Target in-plane stress for Si3GeO8 (P2/m): a search over biaxial strain in the (010) plane

I search for the biaxial strain in the (010) plane that brings the in-plane stress of Si3GeO8 (P2/m) to -6.731 GPa ± 1.000 GPa, calculating with rigid-ion Morse in LAMMPS 22 Jul 2025. Runs are available at -2, -1, +1 and +2 % and at no other settings.

At +1 %, the result is 3.885 GPa. The value so far is too high. Since more stretching needs more tensile stress, I moved to -1 %, which gives -4.565 GPa. Since the last step helped but did not suffice, I go further, to -2 %, and obtain -9.726 GPa. Outcome: no suitable setting. -2 % and -1 % are neighbouring settings whose results enclose -6.731 GPa, but each misses the tolerance. Best of the two is -1 % (-4.565 GPa). By linear interpolation the target would be met at about -1.4 %.